We wanted to find the strain along [0001] under uniaxial stress at which the minimum optical phonon frequency of LiAlO2 (R-3m) came to 305 cm⁻¹, within 3 cm⁻¹, and answered this with PBEsol calculations in Quantum ESPRESSO 7.5. Calculations were limited to the settings -4.5, -3, -1.5 and 0 %.

Starting at 0 %, we found 251 cm⁻¹. With the first run at the end of the available range and its result too low, every remaining candidate lay on one side. We took −3 % next and obtained 286 cm⁻¹. Treating the last two results as lying on a straight line gave an estimate of about −4.6 %, so the next run was made at −4.5 %, yielding 303 cm⁻¹. With the result inside the tolerance around the target of 305 cm⁻¹, the search finished after three runs.